## Biaxial strain in the (010) plane and the mean nearest-neighbour distance of YSc2Ga3N6 (C2)

For YSc2Ga3N6 (C2), the question was at which biaxial strain in the (010) plane its mean nearest-neighbour distance would equal 2.1389 Å, within 0.0006 Å. It was answered with PET-OMat-S+D3(BJ) calculations run in UPET 0.3.1. Only 0, +0.5, +1 and +1.5 % were available as settings for the runs.

The starting point was +1.5 %, where the value came out as 2.1439 Å. The last value was too high. The next setting, +0.5 %, was taken from the side indicated by the fact that stretching a crystal usually moves its atoms apart, and the run gave 2.1379 Å.

Since the results at +0.5 % and +1.5 % were on either side of the target, +1 % was tried next and gave 2.1408 Å. The search ended without a match. Settings +0.5 % and +1 % are neighbours, and their results bracketed 2.1389 Å, yet both fell outside the tolerance. +0.5 % came closest at 2.1379 Å, and linear interpolation placed the target near +0.67 %.